We look for the thickness of a film with (110) faces that gives RuGe (CsCl type) a work function of 4.763 eV, to within 0.001 eV. Each run is a PBE calculation in VASP. We may pick from 4.3, 8.6, 12.9 and 17.2 Å. No other setting can be run.

At 17.2 Å, the first run gives 4.767 eV. At the end of the range, the first run gave a value that is too high. That leaves settings on one side only. Next is 8.6 Å, which gives 4.760 eV. One side of the target is at 8.6 Å, the other at 17.2 Å. The run at 12.9 Å, between them, gives 4.764 eV. It meets the tolerance. In total the search took three runs.